Using VASP 6.6.1 with PBEsol, a series of runs for MoSiGe (I4mm) was made to locate the biaxial strain in the (001) plane that gives a mean nearest-neighbour distance of 2.607 Å to within 0.001 Å. Runs are restricted to 0, +0.8, +1.6 and +2.4 %.

The search begins at 0 %, where the result is 2.617 Å. Here the opening run sat at a limit of the range and came out too high. The search therefore turns to the remaining side, where +1.6 % gives 2.613 Å.

Moving in the same direction but further, to +2.4 %, yields 2.607 Å. The result meets the target of 2.607 Å within the tolerance, which ends the search.